# Searching films that contain nickel for a target maximum atomic spin moment

We look for a crystal with a maximum atomic spin moment of 2.1 μB, allowing 0.1 μB, among 9 films that contain nickel. One candidate at a time is calculated with WC in SIESTA. All structures were first relaxed with PBE. Only then were the listed properties calculated, with a different method.

Values of the density of states near the Fermi level for all candidates, known from earlier calculations, are given here.

| candidate | crystal structure | film | DOS within 0.2 eV of the Fermi level (states/eV per atom) |
|---|---|---|---|
| FeNiB2(010) | Amm2 | 8.7 Å | 0.5 |
| MnNi2Sn(110) | Heusler | 8.6 Å | 0.6 |
| CoNi3Pd2(010) | Amm2 | 7.5 Å | 1.5 |
| ZnFeNiSn(110) | P4mm | 8.6 Å | 0.6 |
| NiPd5(10-10) | P-3m1 | 9.6 Å | 1.8 |
| MnAlNiPd(110) | P4mm | 8.3 Å | 0.5 |
| MnFe2CoNi2(001) | P2/m | 12.2 Å | 0.7 |
| Ni3Pd(111) | Cu3Au type | 8.4 Å | 1.9 |
| Fe3Ni2(001) | C2/m | 16.5 Å | 0.9 |

Earlier data on films that contain nickel show a tendency that helps here. Those with a higher density of states near the Fermi level mostly have a smaller maximum atomic spin moment, and the next candidate is chosen accordingly.

The first candidate is NiPd5(10-10), with a maximum atomic spin moment of 1.0 μB.

That is too low, so the next candidate has a lower density of states near the Fermi level: CoNi3Pd2(010), with 1.5 states/eV per atom. It gives 2.1 μB.

With this result the search is complete, and this is the crystal that was looked for.